# Finding a crystal with the wanted formation energy among crystals of 5 elements

Our target is a formation energy of -2.4709 eV/atom, within 0.1000 eV/atom, among 10 crystals of 5 elements. The formation energy is calculated one crystal at a time with LDA in VASP. Here is the volume per atom for each candidate, taken from earlier calculations.

| candidate | structure | volume per atom (Å³) |
|---|---|---|
| YNbSiGeSe8 | I-4m2 | 24.689 |
| AlIn4SbAsP3 | Pm | 26.015 |
| AlGaIn2SbAs3 | Pm | 26.139 |
| ZrHf2Si2SnO12 | C2 | 19.904 |
| BaZrSnPbO6 | Pmm2 | 13.914 |
| ZrHfTeSO2 | P2_1 | 16.171 |
| TaAlSiGeO8 | I-4m2 | 9.888 |
| ZrHf3Te2S2O4 | P1 | 16.079 |
| NaCaHfNbO6 | F-43m | 12.572 |
| SrCa3Zn2W2O12 | P1 | 11.478 |

Among crystals of 5 elements, a larger volume per atom mostly goes with a higher formation energy, according to earlier results. That helps us pick the next candidate.

1. The first candidate is BaZrSnPbO6, and its formation energy comes out as -2.7253 eV/atom.
2. That is too low, so next we take a crystal with a larger volume per atom: ZrHf3Te2S2O4, whose volume per atom is 16.079 Å³. It gives -2.5120 eV/atom.

That matches -2.4709 eV/atom within the tolerance, so this crystal is our answer.